This section searches 8 crystals of space group Pm for one with a lattice parameter b of 3.96 Å, within 0.01 Å, calculating one candidate at a time with Stillinger-Weber in LAMMPS 22 Jul 2025. Below, each candidate appears with its known mean atomic mass.

```
candidate      mean atomic mass (u)
CdZnS2                           60
Cd8Se7S                          93
Zn8Cd2Te5Se4S                    87
ZnCdHg2S4                        88
Cd10Te3Se5S2                     98
Hg4TeSeS2                       134
Cd2HgTe3                        135
Zn5Hg3S8                         74
```

Since earlier results for crystals of space group Pm show a larger lattice parameter b mostly where the mean atomic mass is higher, the candidates are chosen with this in mind. A first calculation, for ZnCdHg2S4, yields a lattice parameter b of 4.06 Å. Since the result is too high, the next candidate has a lower mean atomic mass. Zn5Hg3S8, with 74 u, gives 3.96 Å. That is close enough to 3.96 Å, so the search stops after two runs.